**A search over the biaxial strain in the (110) plane for a wanted volume per atom of GeO2 (rutile)**

We look for the biaxial strain in the (110) plane that brings the volume per atom of GeO2 (rutile) to 9.441 Å³ within 0.020 Å³, calculating with rigid-ion Morse in LAMMPS. Within this protocol, a run can be made at each of 0, +0.75, +1.5 and +2.25 %, and at no setting outside this list.

Run 1 is made at 0 %. It gives 9.404 Å³.

The value so far is too low. Since stretching a crystal usually gives it more volume, the next run moves to +0.75 %, which gives 9.504 Å³. The target of 9.441 Å³ is bracketed by the neighbouring settings 0 % and +0.75 %, but it is reached by neither of them within the tolerance. The smaller deviation belongs to 0 %, with 9.404 Å³. Drawing a straight line between the two results, the target would lie at about +0.28 %.